Finding the pressure that gives LaS (rock salt) a target volume per atom

For LaS (rock salt), the pressure giving a volume per atom of 24.055 Å³ within 0.020 Å³ is sought through PBEsol calculations in VASP 6.6.1. Runs are available at 0, 0.5, 1 and 1.5 GPa and at no intermediate values.

At 0.5 GPa, the initial calculation yields 24.301 Å³. At this stage the result is too high. It is known that pressure lowers the volume per atom. The search therefore moves to 1.5 GPa, which yields 24.045 Å³. Since this matches the target of 24.055 Å³ within the tolerance, no further runs are needed.